**Finding the biaxial strain in the (001) plane that gives Nb3CN2 (C2/m) the volume per atom I want**

The question is at which biaxial strain in the (001) plane the volume per atom of Nb3CN2 (C2/m) reaches 10.910 Å³, within 0.010 Å³, and PBE calculations in CP2K 2026.2 are used to find it. Keep in mind that the available settings are limited to -2.25, -1.5, -0.75 and 0 %.

A first calculation at 0 % comes out at 11.095 Å³. The value so far is too high, and since stretching a crystal usually gives it more volume, the next setting to try is −0.75 %, which gives 10.993 Å³. A straight line through the last two runs reaches the target at about −1.36 %. The nearest available setting is −1.5 %, which gives 10.904 Å³. The result is within the tolerance, which ends the search after three runs.